The question is which of 12 crystals that contain scandium has a formation energy of -2.36 eV/atom, within 0.08 eV/atom. We calculate the formation energy with SevenNet-0 in SevenNet, one candidate at a time.

Each candidate's volume per atom is already known from earlier calculations, and the table shows them.

<table>
<tr><th>candidate</th><th>structure</th><th>volume per atom (Å³)</th></tr>
<tr><td>Sc4In2O9</td><td>Cm</td><td>11.90</td></tr>
<tr><td>Sc2GaInS6</td><td>R3</td><td>21.04</td></tr>
<tr><td>La2ScInO6</td><td>R3</td><td>14.32</td></tr>
<tr><td>MgScGaC2</td><td>P-4m2</td><td>14.88</td></tr>
<tr><td>ScTaO4</td><td>I4_1md</td><td>12.19</td></tr>
<tr><td>Sc3AlO6</td><td>Cm</td><td>11.51</td></tr>
<tr><td>ScInO3</td><td>R-3c</td><td>12.77</td></tr>
<tr><td>SrSc2ZrO6</td><td>R32</td><td>12.98</td></tr>
<tr><td>Y2ScAlN4</td><td>R-3m</td><td>12.38</td></tr>
<tr><td>Sc3InO6</td><td>Cm</td><td>12.68</td></tr>
<tr><td>CuScO2</td><td>R-3m</td><td>13.05</td></tr>
<tr><td>YSc3In4O12</td><td>R3</td><td>13.03</td></tr>
</table>

We can lean on what is known for crystals that contain scandium. There, those with a larger volume per atom have mostly shown a higher formation energy, and this guides the choice. We start with ScInO3, and its formation energy comes out at -2.46 eV/atom. The result is below the target, so we pick a crystal with a larger volume per atom, namely SrSc2ZrO6 at 12.98 Å³, and get -3.25 eV/atom. Against what the rule of thumb suggests, SrSc2ZrO6 takes us further from the target, which shows the volume per atom isn't the whole story. We're under the target, so the next candidate should have a larger volume per atom. MgScGaC2 has 14.88 Å³, and it comes out at 0.37 eV/atom. Fitting a straight line through the last two results gives a volume per atom near 13.45 Å³. We pick CuScO2, at 13.05 Å³, the nearest one left, and get -2.41 eV/atom. That meets the target of -2.36 eV/atom within the tolerance, so this crystal is the answer. The search took four runs.